The biaxial strain in the (10-10) plane at which NaBiO2 (R-3m) attains a chosen mean nearest-neighbour distance

The aim here is to find the biaxial strain in the (10-10) plane at which NaBiO2 (R-3m) has a mean nearest-neighbour distance of 2.4544 Å to within 0.0010 Å. We address this with PBE in VASP. Runs are available at 0, +1.5, +3 and +4.5 % and at no other settings.

Our first calculation was done at 0 %. It yields 2.4694 Å. Because the first run was already at a limit of the range and came out too high, the remaining choices all fall on one side. +1.5 % was next in line and produced 2.4631 Å. A straight line through the last two runs reaches the target at about +3.6 %. The nearest available setting is +3 %, which gives 2.4550 Å. This meets the target of 2.4544 Å within the tolerance, which concludes the search.